**Finding the strain along [010] under uniaxial stress at which ZnCdW2O8 (P2) reaches a chosen uniaxial stress**

The aim here is a uniaxial stress of 3.401 GPa for ZnCdW2O8 (P2), accurate to 0.400 GPa, and the setting to vary is the strain along [010] under uniaxial stress. All runs use LDA in VASP. It is worth stating the constraint explicitly: the only settings available for runs are -3, -1.5, +1.5 and +3 %.

At −1.5 %, the starting point, the result is −1.894 GPa. The value so far is too low. Since more stretching needs more tensile stress, the next setting should lie on the side this indicates, and so we take +1.5 %, which gives 1.740 GPa.

Treating the last two runs as lying on a straight line, the target falls at about +2.9 %. At +3 %, the nearest available setting, we find 3.331 GPa. That meets the tolerance, and we can stop after three runs.